The question addressed here is which biaxial strain in the (001) plane yields a volume per atom of 12.863 Å³ for BaTi2PbO6 (Amm2), within 0.030 Å³. It is answered by PBE calculations in SIESTA 5.4.2. The settings accessible to the calculations are restricted to -1.5, -0.75, 0, +0.75 and +1.5 %.

The search is started at 0 %, which yields 13.115 Å³. Because stretching a crystal usually gives it more volume, and the current value is too high, the search was moved to −1.5 %. There, 12.848 Å³ was obtained. This is within the tolerance of the target, 12.863 Å³, and the search was ended after two runs. By interpolating between the calculated points, a setting of about −1.416 % is estimated for a value of exactly 12.863 Å³.